Screening gallium-doped crystals for a target substitution energy

This search covers 12 gallium-doped crystals. The aim is a substitution energy of 2.720 eV, within 0.100 eV, calculated with PBE in VASP, one crystal after another. Below, the table gives each candidate with its distance to the site's neighbours from earlier calculations.

```
candidate	crystal structure	defect	mean distance to neighbours (Å)
SiGe	P-3m1	Ga-doped, −1.2% biaxial strain in the (0001) plane, cell of 32 atoms	2.3908
NaAu2	cubic Laves	Ga-doped, cell of 24 atoms	2.6798
SrTi2PbO6	I4mm	Ga-doped, cell of 40 atoms	2.5713
CoIr2Si6	P-3m1	Ga-doped, cell of 36 atoms	2.7415
Zr4AlCdC2	P-6m2	Ga-doped, −0.75% biaxial strain in the (0001) plane, cell of 32 atoms	3.1672
ZrSiC2	P3m1	Ga-doped, cell of 36 atoms	2.1186
Rb2TiCl6	Fm-3m	Ga-doped, cell of 36 atoms	2.3905
MgB2	P6/mmm	Ga-doped, cell of 24 atoms	2.4871
LiPdPt6	P4/mmm	Ga-doped, cell of 32 atoms	2.7616
AlAs	zinc blende	Ga-doped, cell of 54 atoms	2.4915
Si3Ge3N8	R3	Ga-doped, cell of 28 atoms	1.9425
NbSnS2	P6_3/mmc	Ga-doped, cell of 32 atoms	2.8047
```

For gallium-doped crystals, earlier results link a larger distance to the site's neighbours to a lower substitution energy in most cases. That guides which candidate comes next. The calculation for Ga-doped ZrSiC2, our first pick, gives 1.778 eV. That is too low, so we move to a crystal with a smaller distance to the site's neighbours: Ga-doped Si3Ge3N8, at 1.9425 Å. It gives 2.662 eV. This is the crystal we want, and the search ends.